My aim was to find the biaxial strain in its plane for which the film height of HfSn2Se6 (single layer) comes to 3.139 Å with an accuracy of 0.004 Å. I did this with PBEsol in GPAW. Runs were possible only at -0.75, 0, +0.75 and +1.5 %, so I had to choose from these values.

My first run, at -0.75 %, gave 3.218 Å. I began with the extreme setting, but the value it gave was too high. All remaining settings lay on one side of it. With 0 % I obtained 3.191 Å. A straight line through the last two runs reaches the target at about +1.44 %. The nearest setting I could use was +1.5 %, and it gave 3.137 Å. The run at +1.5 % gave 3.137 Å, which is close enough to 3.139 Å. In total I needed three runs.